This section searches 11 crystals that contain gallium for a crystal with a minimum direct gap of 3.47 eV, to within 0.10 eV. Each candidate in turn is calculated in Quantum ESPRESSO 7.5 with PBE. Values of the formation energy, known from earlier calculations, are available for all candidates and are gathered below.

```
candidate     structure  formation energy (eV/atom)
GaIn2P3            P3m1                     −0.2733
GaCuAsCl     I2_12_12_1                     −0.2695
YSc2Al2GaN6          C2                     −1.1909
GaAuO3             C2/c                     −0.8046
Sc3Ga3WO12           R3                     −2.5054
Sc2AlGaO6            Cm                     −2.8696
Al2GaBAs4            Pm                     −0.1976
ScAl2GaN4          P4mm                     −0.9977
Y2GaH9            P-3m1                     −0.0484
Ga3In5O12            P1                     −1.5955
Sc3Al4GaN8         R-3m                     −1.2474
```

Within crystals that contain gallium, earlier results show the minimum direct gap mostly falling as the formation energy rises, so that a higher formation energy points to a smaller minimum direct gap. This guides the selection. The search starts with Sc2AlGaO6. Its minimum direct gap is 3.71 eV. Above the target as it is, this result calls for a crystal with a higher formation energy. The choice falls on Sc3Ga3WO12, with −2.5054 eV/atom, which gives 3.42 eV. With this result inside the tolerance, the search among the crystals stops here.